**Finding the strain along [11-20] under uniaxial stress that gives CoCu (R-3m) a chosen density**

Which strain along [11-20] under uniaxial stress gives CoCu (R-3m) a density of 8.839 g/cm³? A result within 0.005 g/cm³ counts as a hit. Runs are made with PBE in VASP 6.6.1. Only a fixed set of settings is available. These are -1.5, -0.75, 0, +0.75 and +1.5 %.

The first run is at 0 %. It gives 8.890 g/cm³.

The result so far is too high. We know that stretching a crystal usually lowers its density. So the next run uses +1.5 %. It gives 8.839 g/cm³.

The value lies within the tolerance. We stop after two runs.